For Al2GaIn3Sb6 (Cm), runs with PBEsol in VASP search for the biaxial strain in the (100) plane that brings the volume per atom to 32.48 Å³, within 0.05 Å³. At settings other than -0.8, 0, +0.8 and +1.6 %, no runs can be done.

Starting at 0 % yields 31.78 Å³. The value so far is too low. Since stretching a crystal usually gives it more volume, the next run moves to +0.8 %, which gives 32.12 Å³. By a linear estimate, the target lies at about +1.65 %. Running at the nearest setting, +1.6 %, yields 32.48 Å³. This falls within the tolerance, so the search for 32.48 Å³ ends with three runs.

Run log, in chronological order:

```
strain (%)	volume per atom (Å³)
0	31.78
0.8	32.12
1.6	32.48
```